**Determination of the strain along [001] under uniaxial stress at which KNaAl2Te4 (I422) attains a prescribed volume per atom**

Runs at different values of the strain along [001] under uniaxial stress were performed with PBEsol in VASP in order to bring the volume per atom of KNaAl2Te4 (I422) to 29.176 Å³, within 0.050 Å³. Runs can be carried out at -3, -1.5, 0, +1.5 and +3 % and at no other settings.

The initial run is performed at 0 % and gives 29.639 Å³. Because stretching a crystal usually gives it more volume, and the current value is too high, the search was moved to −3 %. There, 29.141 Å³ was obtained. This result meets the target within the tolerance. The search was accordingly concluded, two runs having been made in all. Interpolating between the results, a value of exactly 29.176 Å³ corresponds to a setting of approximately −2.79 %.